# Strain along [010] under uniaxial stress as a means to set the volume per atom of BaTiO3 (Amm2)

PBEsol calculations with SIESTA 5.4.2 locate the strain along [010] under uniaxial stress giving BaTiO3 (Amm2) a volume per atom of 12.842 Å³ (tolerance 0.020 Å³). Calculations are available only at 0, +1, +2 and +3 %.

The first run, at 0 %, gives 12.753 Å³.
The value is too low. Since stretching a crystal usually gives it more volume, the next setting is +1 %, which gives 12.848 Å³.
With this result within tolerance, the search for 12.842 Å³ ends.